This section reports on a search among 9 crystals that contain germanium for one with a minimum direct gap of 2.96 eV, with a tolerance of 0.08 eV. Each candidate is calculated in turn with LDA in GPAW. Before the present calculations, rev-vdW-DF2 had been used to relax the crystal structures.

The search can draw on the mean atomic mass, which is known for each candidate and listed below.

```json
[
  {"candidate": "ZrZnGe2O5", "structure": "P3m1", "mean atomic mass (u)": 42.43},
  {"candidate": "Ge2IN", "structure": "Pmn2_1", "mean atomic mass (u)": 71.54},
  {"candidate": "GeF2", "structure": "rutile", "mean atomic mass (u)": 36.88},
  {"candidate": "Ge2TeS", "structure": "R3m", "mean atomic mass (u)": 76.23},
  {"candidate": "Ge2BiSb3Te8", "structure": "Cm", "mean atomic mass (u)": 124.31},
  {"candidate": "GeSnTe2", "structure": "P2_1/m", "mean atomic mass (u)": 111.63},
  {"candidate": "Sc2Ge2Te5", "structure": "P-3m1", "mean atomic mass (u)": 97.02},
  {"candidate": "ScGe2BiS5", "structure": "P3m1", "mean atomic mass (u)": 62.17},
  {"candidate": "GeSnO2", "structure": "Pnma", "mean atomic mass (u)": 55.83}
]
```

The choice among the candidates draws on earlier results for crystals that contain germanium, in which those with a higher mean atomic mass mostly have a smaller minimum direct gap.

The search started from ZrZnGe2O5, for which the calculated minimum direct gap is 0.41 eV. The last result is too low, so a crystal with a lower mean atomic mass was taken next: GeF2, with a mean atomic mass of 36.88 u. It gave 2.94 eV. This crystal is therefore the one sought, and the search is concluded after two runs.